Which of 10 crystals of space group R32 has a band gap of 3.050 eV, within 0.200 eV? The band gap is calculated for one candidate at a time, with r2SCAN in GPAW 26.7.0. Before these calculations, the structures were relaxed with PBEsol. The candidates and their known mean atomic mass are listed here.

| candidate | mean atomic mass (u) |
|---|---|
| Nb3Al2W3 | 110.5 |
| ZrGa2PbO6 | 53.4 |
| LiTa2AgO6 | 57.3 |
| LaLuAl2O6 | 46.4 |
| Nb3Al2Mo3 | 77.6 |
| MgTiO3 | 24.0 |
| RbBe2BO3F2 | 22.3 |
| ZrCdO3 | 50.3 |
| NaLiTa2S6 | 58.4 |
| Ni3S2 | 48.0 |

Earlier results for crystals of space group R32 show that a higher mean atomic mass mostly goes with a smaller band gap. We use this to choose.

The first candidate is ZrGa2PbO6. Its band gap comes out as 2.202 eV.

The result is below the target. We pick a crystal with a lower mean atomic mass. This is LaLuAl2O6, at 46.4 u. It gives 5.575 eV.

Linear estimate for the mean atomic mass: about 51.6 u. Nearest remaining candidate: ZrCdO3, with 50.3 u. Result: 3.045 eV.

This crystal matches the target. The search ends.